## Selecting one of the crystals of space group P-4m2 by its maximum zone-centre phonon frequency without LO shift

Target: a maximum zone-centre phonon frequency without LO shift of 362.1 cm⁻¹ ± 20.0 cm⁻¹. Candidates: 12 crystals of space group P-4m2. Method: PBEsol, VASP, one candidate per run. The table below lists the bulk modulus of each candidate, taken from earlier calculations.

```
candidate	bulk modulus (GPa)
LiAgGeN2	113.93
CsKMgSe2	25.33
Si2GeC	123.19
Cd4Se3S	54.59
Al2CS	117.99
Ga3CuP2Se2	77.58
Hg4Se3S	53.41
TaNbC2	228.24
CdCoO2	125.50
ScAlAs2	63.77
TlCuTe2	45.68
In3AgSb2Te2	43.47
```

Earlier results for crystals of space group P-4m2 show that those with a higher bulk modulus mostly have a higher maximum zone-centre phonon frequency without LO shift. This guides the choice of candidates.

The first candidate is TlCuTe2, and its maximum zone-centre phonon frequency without LO shift comes out at 172.9 cm⁻¹. Since the value lies below the target, Ga3CuP2Se2 is chosen for its higher bulk modulus of 77.58 GPa. Its result is 363.6 cm⁻¹. This crystal meets the target of 362.1 cm⁻¹, which concludes the search after two runs.